Target: a band gap of 1.972 eV for BiFeO3 (R3c), within 0.020 eV. The pressure is varied. Runs use PBEsol+U in SIESTA. Before these calculations, all structures had been relaxed with PBE. Runs are available only at 0, 5, 10, 15 and 20 GPa.

The search starts at 0 GPa. The result is 2.135 eV. The first run used the setting at the end of the range, and its value was too high. Only settings on one side remain. The next run uses 5 GPa and gives 2.069 eV.

By a straight line through the last two results, the target lies near 12.3 GPa. So the next run is at 10 GPa. It gives 1.974 eV. This meets the target of 1.972 eV. No further runs.

The runs above are collected in the following table, oldest first.

| pressure (GPa) | band gap (eV) |
|---|---|
| 0 | 2.135 |
| 5 | 2.069 |
| 10 | 1.974 |